I search for the pressure that brings the minimum direct gap of TaAsO4 (Cmmm) to 0.91 eV ± 0.01 eV, calculating with LDA in SIESTA 5.4.2. Runs are available at 0, 1.5, 3 and 4.5 GPa and at no other settings.

I start at 0 GPa and obtain 1.06 eV.

My first run used the setting at one end of the range, and its result came out too high. That leaves only settings on one side, so I ran 3 GPa next, which gives 0.96 eV.

A linear estimate from the two latest runs gives about 4.5 GPa. The closest setting I can use is 4.5 GPa. It gives 0.91 eV.

That is within the tolerance, so the search ends here.

Below are the runs described above, listed from first to last.

\begin{tabular}{lr}
\hline
pressure (GPa) & minimum direct gap (eV) \\
\hline
0 & 1.06 \\
3 & 0.96 \\
4.5 & 0.91 \\
\hline
\end{tabular}